The search covers 11 crystals that contain platinum, of which one with a phonon-limited resistivity at 300 K of 11.71 μΩ cm, to within 0.40 μΩ cm, is required. Each candidate is calculated individually with r2SCAN in the unnamed code. Earlier calculations provide the Fermi velocity for every candidate, as given in the following table.

```
candidate	mean Fermi velocity (×10⁵ m/s)
CuPt (R-3m)	7.976
InPt3 (Cu3Au type)	4.152
TaAlCoPt (P4mm)	3.774
ZnPt3 (Cu3Au type)	4.629
Zn3Pt (P-6m2)	8.033
PtRhMo2 (Pmm2)	5.613
PdPt3 (Cmmm)	3.322
PtRu (P4/nmm)	5.652
AlCuPt2 (P4/mmm)	6.583
PdPtGe (I-4m2)	10.008
PtRh (P4/nmm)	3.577
```

Earlier results for crystals that contain platinum show that those with a higher Fermi velocity mostly have a lower phonon-limited resistivity at 300 K, and this guides the choice of candidates.

AlCuPt2 is calculated first and gives 10.91 μΩ cm. This result is too low, so a crystal with a lower Fermi velocity is taken next: PtRu, with a Fermi velocity of 5.652 ×10⁵ m/s. It gives 9.25 μΩ cm. The result for PtRu has moved away from the target, contrary to the rule of thumb, which indicates that the Fermi velocity is not the only factor involved. The search nonetheless continues. Being too low, this value points to a crystal with a lower Fermi velocity. ZnPt3, with 4.629 ×10⁵ m/s, is calculated next and gives 14.99 μΩ cm. A straight line through the preceding two results meets the target at a Fermi velocity of approximately 5.214 ×10⁵ m/s. The candidate closest to this is PtRhMo2, with 5.613 ×10⁵ m/s, and it yields 11.52 μΩ cm. With this value, the crystal meets the target of 11.71 μΩ cm and the search is complete after four runs.